We look for a crystal among 10 crystals of three elements whose volume per atom is 15.047 Å³, within 0.200 Å³. The volume per atom is calculated with PET-OMAD-S, using UPET, for one candidate after the other.

We already have the mean atomic mass for all candidates, as listed below.

\begin{tabular}{lrr}
\hline
candidate & structure & mean atomic mass (u) \\
\hline
TaVO5 & Cm & 45 \\
Fe3NiP4 & Pm & 44 \\
TiAl2N3 & Pmmn & 24 \\
TiTaMo4 & P2/m & 102 \\
Pt2MoSi3 & Pmc2\_1 & 95 \\
Ga2BP3 & Cmc2\_1 & 41 \\
Al4CdO7 & C2/c & 28 \\
CdTiO3 & I4/mcm & 42 \\
VSi5C6 & P-4m2 & 22 \\
HfWO5 & C2/m & 63 \\
\hline
\end{tabular}

In earlier results for crystals of three elements, the mean atomic mass and the volume per atom mostly rise together, so a higher mean atomic mass points to a larger volume per atom. This guides the choice.

The search starts with TiTaMo4, which gives 15.648 Å³.

The value lies above the target. We therefore choose a crystal with a lower mean atomic mass, namely HfWO5 (63 u), which gives 14.024 Å³.

From a linear estimate, a mean atomic mass of about 88 u should hit the target. Of the remaining crystals, Pt2MoSi3 is closest at 95 u, and its result is 14.529 Å³.

After three runs, the search ends without a match. From the results so far and the rule that guided the search, the crystal we are looking for should have a mean atomic mass between 95 u and 102 u. However, none of the untried candidates falls in that range. The closest result was that of Pt2MoSi3, at 14.529 Å³.